The aim is the strain along a shortest lattice vector under uniaxial stress at which GaIn3Te4 (single layer) has a band gap of 1.799 eV, within 0.010 eV. Runs with HSE06@PBE in GPAW are used to find it. Before these calculations, all structures had been relaxed with r2SCAN. The available settings are limited to -1.5, -0.75, 0, +0.75 and +1.5 %.

A first calculation at 0 % yields 1.927 eV.

This is too high, and one run does not show which way to go. A second run at +0.75 % gives 1.861 eV.

A straight line through the last two runs reaches the target at about +1.45 %. The nearest available setting, +1.5 %, gives 1.796 eV.

The value is close enough to the target, so no further run is needed. The search took three runs.